Our task is to find a crystal. It should have an ionisation energy of 5.08 eV, within 0.10 eV. The candidates are 8 films with (11-20) faces, and we calculate them one by one with TASK in VASP. All structures had been relaxed in advance. That relaxation used HSE06, a different method. The next table shows one known value per candidate. It is the band gap, taken from earlier calculations.

| candidate | crystal structure | film | band gap (eV) |
|---|---|---|---|
| MgSnPbSe3(11-20) | P3m1 | 6.2 Å | 1.214 |
| SrGeTeO6(11-20) | P312 | 10.2 Å | 3.197 |
| GaSiO3(11-20) | P-31m | 7.0 Å | 4.876 |
| ZnAlAsSe(11-20) | R3m | 4.0 Å | 3.695 |
| MgS(11-20) | wurtzite | 10.1 Å | 5.832 |
| MgZn2P2(11-20) | P-3m1 | 3.9 Å | 2.620 |
| SrMg2As2(11-20) | P-3m1 | 17.6 Å | 2.638 |
| MgTe(11-20) | NiAs type | 12.5 Å | 3.617 |

Earlier work on films with (11-20) faces gives us a hint. If the band gap is larger, the ionisation energy is mostly higher as well. We follow this hint when choosing.

First we calculate MgSnPbSe3(11-20). The result is 4.50 eV. The value lies below the target. The next candidate should have a larger band gap. MgZn2P2(11-20) has 2.620 eV, and it gives 5.14 eV. This crystal fits. The search is over.